My goal was a density of 6.2 g/cm³ for Ti2TaVSi4 (Pmm2), within 0.1 g/cm³, by adjusting the pressure. I did the calculations in CP2K at the optB88-vdW level. The settings available to me are 0, 4, 8, 12 and 16 GPa, and nothing in between.

The first calculation was at 4 GPa. It came out at 6.4 g/cm³.

The last result was too high, and since pressure raises the density, 0 GPa was the sensible next setting. That run gave 6.2 g/cm³.

This meets the target of 6.2 g/cm³ within the tolerance, and I ended the search after two runs.